This search varies the biaxial strain in the (001) plane for Ni2Mo (Immm). The target is a mean nearest-neighbour distance of 2.517 Å, give or take 0.002 Å. The calculations use PET-MAD-S 1.6 in UPET. The runs are limited to -1, 0, +1 and +2 %.

At 0 %, the first run yields 2.531 Å. This lies above the target. A second run at +2 % should show which way to go. It yields 2.503 Å.

Drawing a straight line through the last two results gives about +1.0 %. The nearest setting we can use is +1 %. There the value is 2.517 Å. The result lies within the tolerance. No further runs are needed.

The following table collects every run, in order of execution.

```json
[
  {"strain (%)": 0, "mean nearest-neighbour distance (Å)": 2.531},
  {"strain (%)": 2, "mean nearest-neighbour distance (Å)": 2.503},
  {"strain (%)": 1, "mean nearest-neighbour distance (Å)": 2.517}
]
```